At which biaxial strain in the (001) plane does the density of Ta (bcc) reach 15.968 g/cm³, within 0.020 g/cm³? Spline MEAM calculations in LAMMPS answer this. You can run the calculation at 0, +1, +2 and +3 %, but at no other setting.

At +1 %, the first result is 16.243 g/cm³.

The current result is too high. Because stretching a crystal usually lowers its density, the step goes to +3 %. It gives 15.966 g/cm³.

The result is close enough to 15.968 g/cm³, and the search ends here.

Interpolation between runs puts the exact value of 15.968 g/cm³ at about +2.99 %.